We seek the share of As replaced by P at which CaAs3 (C2/m) has a formation energy of -0.6152 eV/atom, to within 0.0050 eV/atom, and we use PET-OMAD-S in UPET to find it. The setting must come from the list 0, 16.7, 66.7, 83.3 and 100 %, as these are the only values at which a run is possible.

We begin at 16.7 % and obtain -0.5887 eV/atom.

We are above the target but cannot yet tell which way to move, so we calculate at 66.7 % as well. This gives -0.6153 eV/atom.

The value falls within the tolerance, which concludes the search.